**Which pressure gives Ag6AsPS6 (R3) the wanted band gap**

Question: which pressure brings the band gap of Ag6AsPS6 (R3) to 1.185 eV, within 0.007 eV? Method: r2SCAN+D3(BJ) in VASP. No setting other than 0, 0.5, 1 and 1.5 GPa is open for a run.

First run: 1.283 eV at 0 GPa.

The search began at the end of the range. That first value was too high. So the remaining settings all lie on one side. Next comes 0.5 GPa, which gives 1.243 eV.

The last two points, joined by a straight line, meet the target at about 1.23 GPa. The closest setting on offer is 1 GPa. There the value is 1.204 eV.

The direction was right, the distance too short. A run at 1.5 GPa gives 1.169 eV.

The target of 1.185 eV is bracketed by 1 GPa and 1.5 GPa. These are adjacent settings. Neither result lies within the tolerance. 1.5 GPa gives the closest value, 1.169 eV. On a straight line between the two, the target is reached at about 1.27 GPa.